### Crystals of space group Amm2: a search by volume per atom

Among 12 crystals of space group Amm2, we want one whose volume per atom comes to 15.287 Å³, within 0.600 Å³. The calculations use PBE in VASP, one candidate at a time. The mean atomic mass is already known for every candidate. Here it is:

| candidate | mean atomic mass (u) |
|---|---|
| SrZrGa2Pb2 | 122.11 |
| Fe3CoNi2B6 | 34.06 |
| Zr3HfTi2N6 | 52.66 |
| Au4GePbP4 | 119.16 |
| Pd5PtSi3 | 90.16 |
| Ta7WCN5 | 109.47 |
| BaSn2PbO6 | 67.79 |
| Ge5C3 | 49.90 |
| Hf3VCN3 | 80.06 |
| TaMoSi2Ge2 | 79.72 |
| Pb4Bi2PN | 161.47 |
| BaHf2PbO6 | 79.75 |

Earlier results for crystals of space group Amm2 show that those with a higher mean atomic mass mostly have a larger volume per atom. We use this to guide our choice. We begin with BaSn2PbO6, and the result is 14.539 Å³. Too low. So we look for a higher mean atomic mass and choose TaMoSi2Ge2, at 79.72 u. Its result is 15.051 Å³. This is the one we were after, with the target of 15.287 Å³ met, and the search ends after two runs.